Goal: find which of 10 crystals of space group P3m1 has a formation energy of -1.23 eV/atom, within 0.04 eV/atom. Candidates are calculated one at a time with PBEsol in Quantum ESPRESSO 7.5.

For each candidate, the volume per atom from earlier calculations is listed below.

| candidate | volume per atom (Å³) |
|---|---|
| Mn2FeSe2S | 15.720 |
| AlSb3AsN3 | 17.724 |
| AlIn2SbAs4 | 27.561 |
| Al5BP2N4 | 12.105 |
| TaNbN | 13.318 |
| Ti2WMoSe2S2 | 15.123 |
| HfNbCrN3 | 10.104 |
| AlGa4InN6 | 11.865 |
| Ge11Sn | 23.785 |
| Al5GaP2N4 | 13.302 |

Earlier results for crystals of space group P3m1 show that those with a larger volume per atom mostly have a higher formation energy. This guides the choice.

We start with Al5GaP2N4. Its formation energy comes out as -0.85 eV/atom. The result is above the target, so the next candidate has a smaller volume per atom. HfNbCrN3, at 10.104 Å³, gives -1.23 eV/atom. This is the crystal that was looked for, and the search ends.